### Finding the pressure at which Ti2SnPbO6 (P4/mmm) reaches a set lattice parameter a

This search finds the pressure that gives Ti2SnPbO6 (P4/mmm) a lattice parameter a of 3.920 Å, within 0.004 Å. Each run is a SevenNet-l3i5 calculation in SevenNet 0.13.0. Calculations are available only at 0, 3, 6 and 12 GPa.

The search starts at 0 GPa, which gives 3.964 Å.

It is known that pressure usually shortens the lattice parameters. The value so far is too high, so the search continues with 3 GPa, which yields 3.942 Å.

The linear estimate from the last two runs is about 6.0 GPa. The closest setting available is 6 GPa, which gives 3.922 Å.

That result meets the target of 3.920 Å within the tolerance. The search stops after three runs.